## Search over strain along [100] under uniaxial stress for the target mean nearest-neighbour distance of TaNb3AsP3 (Pmm2)

For TaNb3AsP3 (Pmm2), we vary the strain along [100] under uniaxial stress and calculate the mean nearest-neighbour distance with PBEsol in VASP 6.6.1 until it meets 2.528 Å, within 0.001 Å. Only the settings -1.5, -0.75, 0, +0.75 and +1.5 % are available for runs.

At 0 %, the first calculation yields 2.525 Å. The current result is too low, and stretching a crystal usually moves its atoms apart. The next run therefore uses +0.75 % and yields 2.528 Å. The result matches the target of 2.528 Å within the tolerance, and the search stops after two runs.